At what strain along [111] under uniaxial stress does the Fermi velocity of TiC (rock salt) reach 5.435 ×10⁵ m/s, within 0.010 ×10⁵ m/s? Calculations with PBE in VASP are used to answer this. The available runs are limited to the settings -1.5, -1, -0.5 and 0 %.

A first run at 0 % gives 5.676 ×10⁵ m/s. At the extreme setting used first, the value was too high. This leaves only the settings on one side to be tried. The run at -0.5 % gives 5.588 ×10⁵ m/s. Drawing a straight line through the two latest results gives roughly -1.37 %. The run is made at -1.5 %, the nearest available, and returns 5.435 ×10⁵ m/s. The result meets the target within the tolerance, and the search stops here, after three runs.